The aim is a volume per atom of 11.868 Å³ (tolerance 0.020 Å³) for Hf3Al3C5 (P6_3/mmc), to be reached by varying the pressure. Calculations use PBE in VASP. Runs can be carried out only at 0, 2, 4 and 6 GPa, with no intermediate settings.

We start at 0 GPa and obtain 11.985 Å³. 2 GPa is chosen next because the value is too high and pressure lowers the volume per atom. This run gives 11.869 Å³. The search is complete after two runs, since this value matches the target within the tolerance.